Nb2C (CdI2 type) and the thickness of a film with (10-10) faces needed for a target density of states near the Fermi level

At which thickness of a film with (10-10) faces does the density of states near the Fermi level of Nb2C (CdI2 type) reach 0.88 states/eV per atom, within 0.02 states/eV per atom? Calculations with PBEsol in VASP 6.6.1 answer this. Only the settings 5.4, 8.1, 10.8 and 13.5 Å are available for calculation.

We start at 10.8 Å and obtain 0.70 states/eV per atom.

The value falls short, but a single point gives no direction. A second run at 13.5 Å yields 0.66 states/eV per atom.

Since the step worsened the result, the next run lies on the opposite side, at 5.4 Å. It gives 1.04 states/eV per atom.

The target sits somewhere between 5.4 Å and 10.8 Å. A run at 8.1 Å returns 0.88 states/eV per atom.

That is within the tolerance, so the search stops here.